The aim is to find, among 10 crystals of space group P4/nmm that contain selenium, one with an elastic constant C12 of 21 GPa (tolerance 5 GPa). Each candidate is calculated in turn with PBEsol in GPAW 26.7.0.

The mean nearest-neighbour distance of each candidate is known from earlier calculations and listed below.

| candidate | mean nearest-neighbour distance (Å) |
|---|---|
| KLiSe | 2.855 |
| CsLiSe | 2.962 |
| ZrSeO | 2.412 |
| HfSiSe | 2.667 |
| RbLiSe | 2.905 |
| NaCuSe | 2.665 |
| KNaSe | 3.074 |
| MoSeO | 2.280 |
| NaLiSe | 2.730 |
| ZrSiSe | 2.673 |

The choice is guided by earlier results for crystals of space group P4/nmm that contain selenium: where the mean nearest-neighbour distance is larger, the elastic constant C12 is mostly lower. For KNaSe, the first candidate, the result is 15 GPa. Since the value is too low, we pick CsLiSe with its smaller mean nearest-neighbour distance (2.962 Å) and obtain 10 GPa. The result for CsLiSe went against the expected trend, so factors besides the mean nearest-neighbour distance matter. The search goes on. Since the value is too low, we pick KLiSe with its smaller mean nearest-neighbour distance (2.855 Å) and obtain 10 GPa. Too low. Next is NaLiSe, with the smaller mean nearest-neighbour distance of 2.730 Å, giving 19 GPa. The target, 21 GPa, is met within tolerance, so the search ends with this crystal after four runs.